From a set of 11 crystals that contain silicon, a crystal with a maximum zone-centre phonon frequency without LO shift of 239.3 cm⁻¹ is sought, with a tolerance of 30.0 cm⁻¹. The maximum zone-centre phonon frequency without LO shift is computed for one candidate at a time using PBE+D3 in CP2K. For all candidates, the volume per atom has already been calculated. The values are collected below.

```
candidate  structure  volume per atom (Å³)
SiSb2           Pa-3                 25.24
SiPb3           P3m1                 36.77
SiSn3C4        P-43m                 14.74
CdSiN2           R3m                 12.36
SiGe9          I-4m2                 23.46
Si2Ge3C         Imm2                 18.15
CaGaSiH         P3m1                 16.86
SiPbP2          P3m1                 26.19
SiC             R-3m                 10.96
BaSi2      CdI2 type                 25.05
SnSiO4          Cmmm                 10.21
```

In earlier results for crystals that contain silicon, those with a larger volume per atom have mostly shown a lower maximum zone-centre phonon frequency without LO shift. The search makes use of this relation when selecting candidates.

For SiPbP2, the first crystal considered, the calculation gives 522.2 cm⁻¹.

The value lies above the target. The search therefore moves to SiPb3, whose volume per atom of 36.77 Å³ is larger, and obtains 246.4 cm⁻¹.

The value agrees with the target of 239.3 cm⁻¹ within the tolerance, so this crystal is the one being looked for.